Using PBEsol in the unnamed plane-wave code, we calculate the longitudinal speed of sound of 11 crystals that contain copper one by one until a value of 5.7 km/s, within 0.1 km/s, is found.

The table below lists the volume per atom of each candidate, as known from earlier calculations.

```
candidate          volume per atom (Å³)
Al2CuRu3 (P4/mmm)                12.955
Cu5Ag3 (I4/mmm)                  13.430
YSc3Cu4 (Im-3m)                  17.421
CuO (rock salt)                   9.096
CuO (P4_2/mmc)                   10.666
TaCuRhRu (P4mm)                  13.980
SrCu2SiS4 (I-42m)                19.169
Ti5Al4Cu (P4/mmm)                15.351
Al2CuRh3 (P4/mmm)                12.925
Cs2CuAuO2 (C2/m)                 27.424
BaGa3Cu (I4mm)                   20.616
```

We know from earlier results that, within crystals that contain copper, a larger volume per atom usually comes with a lower longitudinal speed of sound, and we let this guide the choice.

Starting with BaGa3Cu, we obtain a longitudinal speed of sound of 4.0 km/s.

Since the value is too low, we choose Cu5Ag3, which has a smaller volume per atom of 13.430 Å³. The calculation yields 4.6 km/s.

We are below the target, so a crystal with a smaller volume per atom comes next. For CuO (rock salt), with 9.096 Å³, the value is 6.0 km/s.

From a straight line through the two latest results, the target should be near a volume per atom of 10.025 Å³. The nearest candidate left is CuO (P4_2/mmc), at 10.666 Å³, with a result of 5.6 km/s.

With this value inside the tolerance, the search is complete after four runs, and this crystal is the one sought.